### Selection of a crystal by maximum zone-centre phonon frequency without LO shift from crystals of space group Pmm2 that contain sulfur

Among 13 crystals of space group Pmm2 that contain sulfur, a crystal with a maximum zone-centre phonon frequency without LO shift of 110 cm⁻¹, within 20 cm⁻¹, was sought by calculating the maximum zone-centre phonon frequency without LO shift of one candidate after another with PBE in CP2K.

The mean atomic mass of each candidate is already known and is listed in the following table.

```
candidate  mean atomic mass (u)
ZnGeCS                    45.52
ZnCdSeS                   72.21
ScTi2TlS6                 53.74
Zr2HfNbS8                 59.19
Cd4Te2SeS                101.98
YCuSO                     50.13
PbSnS2                    97.51
ZrSbS2                    69.28
ZrMoS2                    62.82
CdHgTeS                  118.16
CaGeCS                    39.19
Pb2SeS                   131.36
CsAlTeS                   79.89
```

In earlier results for crystals of space group Pmm2 that contain sulfur, the maximum zone-centre phonon frequency without LO shift mostly falls as the mean atomic mass rises, and this relation guided which candidate came next.

1. For CsAlTeS, the first crystal calculated, the maximum zone-centre phonon frequency without LO shift is 386 cm⁻¹.
2. Since the value exceeds the target, the next candidate is Pb2SeS, whose mean atomic mass is higher at 131.36 u. Its result is 105 cm⁻¹.

Its result meets the target of 110 cm⁻¹ within the tolerance, which identifies it as the crystal sought.